We want to find the pressure at which Co2NiPtSi4 (Pm) has a mean nearest-neighbour distance of 2.284 Å, within 0.001 Å. The runs are done with PBEsol in VASP. Keep in mind that calculations are available only at 0, 1.5, 3, 4.5 and 6 GPa, so the answer has to be one of these settings.

The calculation at 4.5 GPa comes out at 2.270 Å. So far the result is too low. Recall that pressure usually brings the atoms closer together. Following that, we try 1.5 GPa next and obtain 2.279 Å. Fitting a straight line to the last two results suggests -0.2 GPa. Rounding to the nearest available setting, we run 0 GPa and get 2.284 Å. The target is met within the tolerance, and the search is complete.

The following table gathers every run from the steps above, in the order they were made.

| pressure (GPa) | mean nearest-neighbour distance (Å) |
|---|---|
| 4.5 | 2.270 |
| 1.5 | 2.279 |
| 0 | 2.284 |